The maximum zone-centre phonon frequency without LO shift of 12 crystals that contain silicon is calculated one by one with PET-OMat-S in UPET until one comes within 10 cm⁻¹ of 362 cm⁻¹.

The table below collects the mean nearest-neighbour distance of the candidates, as found in earlier calculations.

```
candidate	structure	mean nearest-neighbour distance (Å)
CoNiSi2Ge2	R3m	2.383
Ni4Si3Ge	R3	2.377
Si3Sn2C3	Pm	1.943
NiRuSi4	R-3m	2.382
ZrHf2Si2N5	I4/mmm	2.015
ZrHfTi2Si8	Amm2	2.543
NiSiGe	half-Heusler	2.418
Si5GeP8	Pm	2.251
Pd4Ir2SiGe2	Pm	2.454
Ta2Co4Si3Ge	Amm2	2.333
VCoSi4	R-3m	2.352
Ti2TaNiSi4	Pm	2.418
```

Since earlier results for crystals that contain silicon show that those with a larger mean nearest-neighbour distance mostly have a lower maximum zone-centre phonon frequency without LO shift, the mean nearest-neighbour distance of each candidate offered a guide to where its maximum zone-centre phonon frequency without LO shift would lie.

1. Starting with NiSiGe, the calculation gives 253 cm⁻¹.
2. With the value too low, a candidate with a smaller mean nearest-neighbour distance follows. Ta2Co4Si3Ge, whose mean nearest-neighbour distance is 2.333 Å, gives 524 cm⁻¹.
3. According to a straight line through the last two results, a mean nearest-neighbour distance of about 2.384 Å should meet the target. The closest of the remaining crystals is CoNiSi2Ge2, with 2.383 Å, which gives 327 cm⁻¹.
4. A straight line through the last two results puts the target at a mean nearest-neighbour distance of about 2.374 Å. Of the candidates left, Ni4Si3Ge comes nearest (2.377 Å), and it gives 358 cm⁻¹.

The search ends here, as this crystal is the one that was looked for.